Finding the right biaxial strain in the (0001) plane for a chosen density in In2SbAs (P3m1)

For In2SbAs (P3m1), the aim is a density of 5.283 g/cm³, within 0.010 g/cm³. The question is what biaxial strain in the (0001) plane gets there, and PBE calculations in VASP answer it. The calculations can only be run at a fixed set of settings: 0, +1, +2 and +3 %.

The search opens at 0 %, with a result of 5.358 g/cm³. It is well established that stretching a crystal usually lowers its density. Given that the current value is too high, +1 % is the natural next choice, and it yields 5.279 g/cm³. With that, the target of 5.283 g/cm³ is met within the tolerance after two runs. For exactly 5.283 g/cm³, interpolation between the runs gives a setting of about +0.95 %.